**Target change in volume per atom for ZnCd4HgS6 (Cm): search over pressure**

For ZnCd4HgS6 (Cm), the pressure giving a change in volume per atom of -4.24 % within 0.20 % is located by calculations with Stillinger-Weber in LAMMPS. Runs can be performed at 1, 2, 3 and 4 GPa, and at no other setting.

The first run, at 4 GPa, gives -5.54 %. The first run used the extreme setting at one end of the available range, and its value was already too low. Only settings on one side of it could therefore raise the value, and the next run used 2 GPa, which gave -2.95 %. A linear estimate based on the last two runs points to about 3.0 GPa, and the nearest available setting, 3 GPa, yields -4.29 %. This lies within the tolerance of the target value, and the search ends here.